# Choosing the pressure to tune the lattice parameter c of Al3CoCu2 (Fmm2)

We searched for the pressure that brings the lattice parameter c of Al3CoCu2 (Fmm2) to 7.48 Å within 0.01 Å, using PBEsol in VASP. No setting other than 0, 2.5, 5 and 10 GPa can be run.

The first run, at 0 GPa, gives 7.69 Å.

Because pressure usually shortens the lattice parameters, a result that is too high points to 2.5 GPa. That run gives 7.59 Å.

A linear estimate from the last two runs puts the target at about 5.2 GPa, so we run the closest setting, 5 GPa, and get 7.54 Å.

A straight line through the last two runs reaches the target near 8.0 GPa. The nearest available setting, 10 GPa, gives 7.48 Å.

That matches 7.48 Å within tolerance, so the search stops here, after four runs.

The full sequence of runs is given below.

```
pressure (GPa)  c (Å)
0                7.69
2.5              7.59
5                7.54
10               7.48
```